Question: at which biaxial strain in the (001) plane does the in-plane stress of RuO2 (rutile) reach 10.3 GPa, within 1.0 GPa? Calculations with PET-MAD-S 1.6 in UPET 0.3.1 are used to find out. The available settings are -3, -1.5, +1.5 and +3 %, and no others can be run.

Run 1, at +1.5 %, yields 5.5 GPa.

More stretching needs more tensile stress. With the value too low, that points to +3 % as the next setting. Result: 10.1 GPa.

Target reached, and the search ends after two runs.